### Identifying one of the crystals of four elements with a specified mean nearest-neighbour distance

Target for this search: a mean nearest-neighbour distance of 2.95 Å, within 0.04 Å, among 12 crystals of four elements. The candidates are calculated one by one with PBE in VASP.

For all candidates, the mean atomic mass is available in advance. The values are as follows.

<table>
<tr><th>candidate</th><th>mean atomic mass (u)</th></tr>
<tr><td>Ti2Ni2SiGe (P2_1/m)</td><td>52.3</td></tr>
<tr><td>CoNiIrSi6 (I4mm)</td><td>53.2</td></tr>
<tr><td>LiZnAlF6 (P-31c)</td><td>23.7</td></tr>
<tr><td>Na2LiRh3O6 (C2/m)</td><td>38.1</td></tr>
<tr><td>Li4SiSnAs4 (Amm2)</td><td>47.4</td></tr>
<tr><td>Hf2SiGeTe8 (Pmmm)</td><td>123.2</td></tr>
<tr><td>YGa2Ni2C (I4/mmm)</td><td>59.6</td></tr>
<tr><td>Co2WMoO8 (P2)</td><td>43.8</td></tr>
<tr><td>Co3Sn2SeS (R3m)</td><td>75.0</td></tr>
<tr><td>La2Au2GePb (P3m1)</td><td>158.6</td></tr>
<tr><td>Sr2HfPbO6 (C2/m)</td><td>65.7</td></tr>
<tr><td>MgZnGe2O6 (Pmc2_1)</td><td>33.1</td></tr>
</table>

Earlier results for crystals of four elements show that those with a higher mean atomic mass mostly have a larger mean nearest-neighbour distance. This trend guides the choice of candidates here.

The search began with Na2LiRh3O6. Its mean nearest-neighbour distance came out as 2.14 Å. The value lies below the target. The next calculation was for Hf2SiGeTe8, which has a higher mean atomic mass (123.2 u), and the result was 2.80 Å. Drawing a straight line through the previous two results pointed to a mean atomic mass of about 142.5 u. Among those left, La2Au2GePb (158.6 u) was closest. Its result was 2.94 Å. This identifies the crystal in question, and no further candidates were examined.